### Locating a chosen density among crystals that contain oxygen

The goal is a crystal with a density of 9.15 g/cm³, within 0.20 g/cm³. The candidates are 13 crystals that contain oxygen. We compute them one after another with LDA in VASP 6.6.1.

We list the candidates together with their known mean atomic masses.

\begin{tabular}{lr}
\hline
candidate & mean atomic mass (u) \\
\hline
HfSn3O8 (C2/m) & 55.22 \\
Ti2RuWO8 (Cm) & 42.39 \\
Mn2SiO4 (I-42m) & 28.85 \\
Hf2SiSnO8 (Immm) & 52.65 \\
Sr2TiPbO6 (Fm-3m) & 52.63 \\
ZrTiO4 (I-4m2) & 33.85 \\
CsLuNiO3 (Imm2) & 69.09 \\
LaGaO3 (R-3c) & 51.33 \\
ZrHfSi2O8 (I-4m2) & 37.82 \\
BaZr2SnO6 (Pmm2) & 53.45 \\
NbTlPb2O6 (Amm2) & 80.77 \\
Rb2TaNbO6 (P4/mmm) & 54.08 \\
LaNbPb2O6 (Pmm2) & 74.22 \\
\hline
\end{tabular}

Previous results on crystals that contain oxygen indicate that the density is mostly higher where the mean atomic mass is higher. The search relies on this trend. The first candidate is Ti2RuWO8. Its density comes out as 5.97 g/cm³. The value lies below the target, so we move to a higher mean atomic mass. LaNbPb2O6 has 74.22 u and gives 7.49 g/cm³. This falls short of the target. The next candidate has a higher mean atomic mass. We choose NbTlPb2O6, with 80.77 u, which yields 9.13 g/cm³. It matches 9.15 g/cm³ within the tolerance. The search ends after three runs.